One at a time, 14 crystals of space group P6_3mc are calculated with PBEsol in GPAW until one has a transverse speed of sound of 1.563 km/s, within 0.100 km/s. Each candidate's mean atomic mass is known beforehand. The values are as follows.

```
candidate  mean atomic mass (u)
ZnHgS2                       83
NaSnP                        58
VGaC2                        36
SiC                          20
MgZnSe2                      62
KSnBi                       122
TiSiC2                       25
Na2LiSb                      44
Li6ZnS4                      21
KSnAs                        78
CaAlAsO                      39
H4NF                          6
MgHgS2                       72
CsSnAs                      109
```

Earlier results suggest a rule for crystals of space group P6_3mc. Those with a higher mean atomic mass mostly show a lower transverse speed of sound, and the next candidate is picked accordingly.

The first candidate is H4NF, with a transverse speed of sound of 2.330 km/s.

Above the target, so the search moves to a higher mean atomic mass. Li6ZnS4, with 21 u, gives 2.470 km/s.

The result for Li6ZnS4 moved away from the target, against the rule of thumb. So mean atomic mass is not all that counts. The search continues. Since the value is too high, Na2LiSb is chosen for its higher mean atomic mass of 44 u. Its result is 1.505 km/s.

This is the crystal in question, and the search ends.